### Screening crystals that contain vanadium for c-axis Drude plasma energy

The search looks among 9 crystals that contain vanadium for one with a c-axis Drude plasma energy of 5.33 eV, within 0.10 eV. Candidates are calculated one by one with r2SCAN in the unnamed code.

The following values of Fermi velocity come from earlier calculations on the candidates.

```
candidate        mean Fermi velocity (×10⁵ m/s)
TaVN (P3m1)                               4.716
NbVC2 (R-3m)                              4.901
V2W (I4/mmm)                              4.257
VB2 (P6/mmm)                              5.106
VWC2 (P-4m2)                              3.821
NbVCO (P3m1)                              3.439
TaVC2 (R-3m)                              5.024
ZrVC2 (P-6m2)                             4.151
V2B (CdI2 type)                           3.381
```

For crystals that contain vanadium, earlier results link the Fermi velocity to the c-axis Drude plasma energy: where the Fermi velocity is higher, the c-axis Drude plasma energy is mostly higher. The choice of candidates follows this.

V2B comes first and gives a c-axis Drude plasma energy of 3.28 eV. The result falls short of the target. V2W, whose Fermi velocity is higher at 4.257 ×10⁵ m/s, follows and gives 6.15 eV. A straight line through the last two points suggests a Fermi velocity of about 4.007 ×10⁵ m/s, so ZrVC2, with 4.151 ×10⁵ m/s, is next. It gives 4.97 eV. Closest result: ZrVC2, with 4.97 eV. According to the results and the search rule, the wanted Fermi velocity lies between 4.151 ×10⁵ m/s and 4.257 ×10⁵ m/s. None of the untried candidates has a value there.